A target minimum direct gap among crystals that contain fluorine

r2SCAN calculations in Quantum ESPRESSO are run on 10 crystals that contain fluorine, one at a time, until one shows a minimum direct gap of 8.241 eV within 0.080 eV.

Known values of mean atomic mass for all candidates:

```
candidate  structure  mean atomic mass (u)
Na3ScF6       P2_1/c                    23
SrClF         P4/nmm                    47
NaF        rock salt                    21
Rb2SiF6        Fm-3m                    35
Na3YF6        P2_1/c                    27
BaClF         P4/nmm                    64
KF         rock salt                    29
LiF        rock salt                    13
MgF2          rutile                    21
K2SiF6         Fm-3m                    24
```

In earlier results on crystals that contain fluorine, the minimum direct gap was mostly smaller for those with a higher mean atomic mass. This trend guides the choice. For LiF, the first candidate, the calculated minimum direct gap is 10.456 eV. To bring the value down, the next choice has a higher mean atomic mass: Rb2SiF6, with 35 u, giving 8.266 eV. This crystal is the one that was looked for, so the search ends after two runs.